**Identifying a candidate with the required band gap among films with (010) faces**

The aim is to find which of 14 films with (010) faces has a band gap of 2.70 eV, to within 0.10 eV. The band gap is calculated for one candidate at a time with PBEsol in VASP 6.6.1.

Earlier calculations give the following values of mean nearest-neighbour distance for the candidates.

| candidate | crystal structure | film | mean nearest-neighbour distance (Å) |
|---|---|---|---|
| ScTaO4(010) | P2/c | 11.4 Å | 1.933 |
| ScAlN2(010) | Pmmn | 10.9 Å | 2.079 |
| Nb2AsP(010) | Imm2 | 6.8 Å | 2.494 |
| SnSiO4(010) | Pc | 5.3 Å | 1.691 |
| Cd2SnO4(010) | – | 10 Å, Cd at the surface | 2.102 |
| CuAgS(010) | Cmcm | 13.5 Å | 2.265 |
| Al3Ag(010) | R-3m | 4.3 Å | 2.795 |
| ZrHfO4(010) | Pmmn | 7.1 Å | 2.006 |
| Ta2WCN2(010) | Amm2 | 5.8 Å | 2.103 |
| Sb2Te2Se(010) | C2/m | 6.3 Å | 2.725 |
| Fe2Sb3P(010) | – | 13 Å, P at the surface | 2.385 |
| Al3Ir(010) | C2/m | 8.7 Å | 2.575 |
| In2AuSn2(010) | Fmm2 | 4.9 Å | 2.966 |
| Cd4TeSeS2(010) | Cm | 4.3 Å | 2.504 |

In earlier work on films with (010) faces, those with a larger mean nearest-neighbour distance were mostly found to have a smaller band gap. Candidates are picked with this in mind.

A first calculation, for Fe2Sb3P(010), returns 0.00 eV. The result lies below the target. The next choice, SnSiO4(010), has a smaller mean nearest-neighbour distance of 1.691 Å and gives 2.70 eV. This crystal is therefore the one being looked for.